The task is to find the strain along [001] under uniaxial stress at which SiC (zinc blende) has a mean nearest-neighbour distance of 1.8750 Å, within 0.0006 Å. Calculations with Tersoff, run in LAMMPS, provide the answer. The available runs cover -1, 0, +1 and +2 % and nothing in between.

We start at 0 % and obtain 1.8711 Å. It is known that stretching a crystal usually moves its atoms apart. With the current value too low, the search moves to +1 % and obtains 1.8747 Å. This lies close enough to the target to end the search.